Among 9 crystals that contain magnesium, the one sought has an elastic constant C33 of 63.1 GPa, allowing 4.0 GPa. Its elastic constant C33 is obtained candidate by candidate with PET-OMAD-S in UPET 0.3.1.

The table lists the volume per atom for each candidate, known from earlier calculations.

| candidate | structure | volume per atom (Å³) |
|---|---|---|
| Ca2Mg4Bi3Sb | P3m1 | 28.99 |
| MgZn4Te5 | R3m | 29.00 |
| CaMgGe2O6 | R-3 | 12.26 |
| MgZn3HgS5 | R3m | 21.00 |
| Mg3CdTeS3 | P3m1 | 25.48 |
| MgHgSe2 | R3m | 27.44 |
| MgGa2GeN4 | I-4 | 11.55 |
| Mg4TeSeS2 | R3m | 25.87 |
| Mg2Sn | P6_3/mmc | 22.41 |

For crystals that contain magnesium, earlier results show that the elastic constant C33 is mostly lower where the volume per atom is larger. This rule guides which candidate comes next.

1. For Mg4TeSeS2, the first candidate, the calculation gives 76.4 GPa.
2. With the result too high, MgHgSe2 is chosen for its larger volume per atom of 27.44 Å³. It returns 68.4 GPa.
3. Linear estimate: a volume per atom near 28.48 Å³. The closest remaining candidate is Ca2Mg4Bi3Sb, at 28.99 Å³, with a result of 61.3 GPa.

With this result, the crystal sought has been found, and the search stops after three runs.